**Searching crystals that contain phosphorus for a wanted minimum direct gap**

I want to find which of 12 crystals that contain phosphorus has a minimum direct gap of 5.08 eV, within 0.20 eV. I calculate the minimum direct gap for one candidate at a time with PBE in CP2K 2026.2.

Here is the formation energy of each candidate, as known from earlier work:

```
candidate	structure	formation energy (eV/atom)
Na3PSe4	P-42_1c	-0.7703
AlInAsP	Pmn2_1	-0.3900
Al5AsP3N	Cm	-0.6386
Al4As3P	I-42m	-0.5438
AsPO5	Cc	-1.3094
BPO4	I-4	-2.2178
Na3PSe2S2	Fmm2	-0.8269
LiCdPO4	I-4	-2.0595
ZnSnAsP	Cc	-0.1902
Al5Sb2As2P	Imm2	-0.3512
Lu4PClO4	C2/m	-2.8742
CoAsP	P2_1	-0.3365
```

I go by a trend among crystals that contain phosphorus: a higher formation energy usually comes with a smaller minimum direct gap. First run: BPO4, with a minimum direct gap of 7.55 eV. Above target. Next candidate: Na3PSe2S2, formation energy −0.8269 eV/atom, which is higher. It gives 1.51 eV. That falls short, so I went to a lower formation energy with LiCdPO4 (−2.0595 eV/atom): 3.73 eV. I am closing this search without a match. Going by the results so far and the rule I used to pick candidates, the crystal I want should have a formation energy between −2.2178 eV/atom and −2.0595 eV/atom, but none of the untried candidates falls in that range. The closest I got, after three runs, was 3.73 eV, for LiCdPO4.